We look for the share of Al replaced by B at which AlP (zinc blende) has a mean nearest-neighbour distance of 2.15 Å, within 0.02 Å, and run PBEsol calculations in ABINIT to find it. A run is possible at 0, 25, 50, 75 and 100 %, and at no setting in between or beyond.

At 100 %, the first calculation yields 1.96 Å. A value that is too low at the outermost setting leaves only one direction open. The search therefore tries 75 % next and obtains 2.05 Å. A straight line through the two latest runs hits the target at roughly 47 %. At 50 %, the nearest available setting, the result is 2.11 Å. A straight line through the last two runs reaches the target at about 33 %. The nearest available setting is 25 %, which gives 2.16 Å. That matches the target of 2.15 Å within the tolerance, and the search ends after four runs.

The table below lists every run described above, in the order we made them.

```
share replaced (%)  mean nearest-neighbour distance (Å)
100                                                1.96
75                                                 2.05
50                                                 2.11
25                                                 2.16
```